At which biaxial strain in the (11-20) plane does the volume per atom of ScInCdO4 (R3m) reach 14.15 Å³, within 0.01 Å³? This is answered by calculations with PBE in CP2K. For this question, the available settings are -3, -2, -1 and 0 % only.

Starting at -3 %, the calculation gives 14.05 Å³.

The value so far is too low. Since stretching a crystal usually gives it more volume, the next setting is -2 %, which gives 14.14 Å³. Since this value is within the tolerance, no further run is needed. In total, the search took two runs.